Calculations with PBE in CP2K were used to find at which strain along [1-100] under uniaxial stress the density of HfTa2C3 (P-3m1) came to 14.001 g/cm³, within 0.008 g/cm³. The available settings were limited to -1.5, -1, -0.5 and 0 %, and no runs were made at other values.

Starting at 0 %, the calculation returned 13.945 g/cm³. It was known that stretching a crystal usually lowers its density. As the value was too low, −1 % was chosen next, and it gave 14.021 g/cm³. The results at −1 % and 0 % fell on either side of the target, so −0.5 %, between them, was chosen next. The result was 13.983 g/cm³. −1 % and −0.5 % were neighbouring settings, and the target of 14.001 g/cm³ lay between their results, but neither result was within the tolerance. The closer one came from −0.5 %, with 13.983 g/cm³. A straight line between the two results reached 14.001 g/cm³ at about −0.74 %.